This entry determines, by calculations with HSE06 in Quantum ESPRESSO, the strain along [001] under uniaxial stress that brings the band gap of KF (rock salt) to 8.295 eV within 0.007 eV. Structural relaxation had been carried out earlier with PBEsol. The available runs are limited to the settings -2, -1, 0, +1 and +2 %.

At +2 %, the starting point, the result is 8.186 eV.

The search began at the end of the range. That first value was too low. So the remaining settings all lie on one side. Next comes +1 %, which gives 8.230 eV.

Since the last step helped but fell short, the setting is taken further, to -1 %, where the result is 8.296 eV.

That result lies within the tolerance, and the search is complete.

Exactly 8.295 eV would correspond, on interpolation between the runs, to about -0.97 %.